This search finds the biaxial strain in the (10-10) plane that gives La2Se2S (P-6m2) an in-plane stress of 0.59 GPa, within 0.10 GPa. Each run is a PET-MAD-S 1.6+D3(BJ) calculation in UPET 0.3.1. No setting other than -2.4, -1.2, +1.2 and +2.4 % can be run.

A first calculation at -1.2 % returns -0.72 GPa. So far the result is too low. Because more stretching needs more tensile stress, the search moves to +2.4 %. The result there is 1.28 GPa.

The linear estimate from the last two runs is about +1.2 %. The closest setting available is +1.2 %, which gives 0.63 GPa. That result meets the target of 0.59 GPa within the tolerance. The search stops after three runs.